**Locating a desired electronic permittivity among crystals of four elements**

To find which of 10 crystals of four elements has an electronic permittivity of 5.19 within 0.06, I calculated the candidates one by one using Quantum ESPRESSO at the PBEsol level. For each candidate, the minimum direct gap was already available from earlier calculations. These values are as follows.

```
candidate   structure  minimum direct gap (eV)
Na2SnAs2S6        P-3                      1.5
BaSrTi2O6       Fm-3m                      1.8
Ba2HfTiO6        P4mm                      2.5
HfSi3Ge2N8         C2                      1.9
K2NaAlF6        Fm-3m                      7.0
Al2GaBN4           Pm                      3.7
AlGaB2N4         Amm2                      3.1
MgZn2Cd3S6       P3m1                      1.3
GaInB2N4          I-4                      2.9
MgCd3SeS3         R3m                      1.3
```

Earlier results show a tendency among crystals of four elements: a larger minimum direct gap mostly goes with a lower electronic permittivity. This served as a guide for the choice. A first calculation for MgCd3SeS3 gave 5.99. The value was too high. Ba2HfTiO6 has a larger minimum direct gap (2.5 eV) and gave 5.21. With this result inside the tolerance, this crystal is the one sought, found after two runs.